## Finding the strain along [110] under uniaxial stress at which CuBSe2 (I-42d) reaches a chosen band gap

Our question concerns CuBSe2 (I-42d): for which strain along [110] under uniaxial stress is its band gap equal to 2.53 eV, within a tolerance of 0.01 eV? We answer it by calculation, using VASP with HSE06. These calculations start from crystal structures that had been relaxed with r2SCAN. Only the settings -3, -1.5, 0, +1.5 and +3 % are available for the calculations.

The first run, at 0 %, gives 2.42 eV.

Because the value is too low and one run gives no sense of direction, we make a second run, at -3 %. This gives 2.53 eV.

The result meets the target of 2.53 eV within the tolerance, and no further runs are needed.